At which strain along [001] under uniaxial stress does the volume per atom of Na2CO3 (C2/m) reach 11.76 Å³, within 0.01 Å³? We answer this with PBE+D3 calculations in SIESTA. The calculations can be set up for the following settings and no others: 0, +1, +2 and +3 %.

A first run at +1 % returns 11.62 Å³.

It is known that stretching a crystal usually gives it more volume. The value so far is too low, so the next run uses +3 %, with a result of 11.75 Å³.

The value is close enough to the target, so the search ends after two runs.